At which strain along [1-100] under uniaxial stress does the mean nearest-neighbour distance of SiGe (P3m1) reach 2.4484 Å, within 0.0007 Å? We answer this with GFN1-xTB calculations in tblite. Runs can be performed at -1.5, -1, -0.5 and 0 %, but not at any intermediate setting.

Starting at 0 %, we obtain 2.4575 Å. The result so far is too high. Since stretching a crystal usually moves its atoms apart, we move to -0.5 %, which gives 2.4543 Å. Fitting a straight line to the last two runs gives about -1.42 %. Running at -1.5 %, the nearest setting, yields 2.4468 Å. We narrow the range between -1.5 % and -0.5 % with a run at -1 %, which gives 2.4505 Å. We close the search with -1.5 % as the best setting, at 2.4468 Å, though it is outside the tolerance. The target of 2.4484 Å lies between the results for the neighbours -1.5 % and -1 %, and a straight line between them meets it at about -1.28 %.